Which of 15 crystals that contain beryllium has a formation energy of -1.148 eV/atom, within 0.100 eV/atom? The formation energy is calculated with PBEsol in SIESTA, one candidate at a time.

The table below lists the volume per atom of each candidate, taken from earlier calculations.

```json
[
  {"candidate": "TiBeB", "structure": "P-6m2", "volume per atom (Å³)": 9.6},
  {"candidate": "BeGaAgS3", "structure": "P-1", "volume per atom (Å³)": 19.5},
  {"candidate": "CaBe3O4", "structure": "P-62c", "volume per atom (Å³)": 9.8},
  {"candidate": "Be4CdTe4S", "structure": "Imm2", "volume per atom (Å³)": 22.4},
  {"candidate": "LiBeAs", "structure": "P6_3/mmc", "volume per atom (Å³)": 14.9},
  {"candidate": "BeGeAs2", "structure": "R3m", "volume per atom (Å³)": 19.8},
  {"candidate": "BeInAs", "structure": "P6_3/mmc", "volume per atom (Å³)": 19.9},
  {"candidate": "BeCdTeSe", "structure": "P3m1", "volume per atom (Å³)": 25.2},
  {"candidate": "Be4CdSe4S", "structure": "Imm2", "volume per atom (Å³)": 18.1},
  {"candidate": "Be3PbO4", "structure": "P-62c", "volume per atom (Å³)": 10.4},
  {"candidate": "BeGeBi2", "structure": "R3m", "volume per atom (Å³)": 27.9},
  {"candidate": "NaBeAs", "structure": "P6_3/mmc", "volume per atom (Å³)": 18.2},
  {"candidate": "BaBe3O4", "structure": "P-62c", "volume per atom (Å³)": 10.8},
  {"candidate": "BeS", "structure": "zinc blende", "volume per atom (Å³)": 14.1},
  {"candidate": "BeGeSb2", "structure": "R3m", "volume per atom (Å³)": 25.1}
]
```

To choose among the candidates, we use what earlier results for crystals that contain beryllium show: a larger volume per atom mostly comes with a higher formation energy. The first candidate is BeGaAgS3, with a formation energy of -0.585 eV/atom. That is too high, so the next candidate has a smaller volume per atom: LiBeAs, with 14.9 Å³. It gives -0.407 eV/atom. The rule of thumb fails for LiBeAs, whose result lies further from the target. Something besides the volume per atom plays a part, and the search continues. Since the result lies above the target, we turn to a crystal with a smaller volume per atom. This is BaBe3O4, at 10.8 Å³, and it gives -2.882 eV/atom. A linear estimate from the last two results places the target near a volume per atom of 13.7 Å³. The closest remaining candidate is BeS, at 14.1 Å³. It gives -1.082 eV/atom. The search ends with this crystal, after four runs.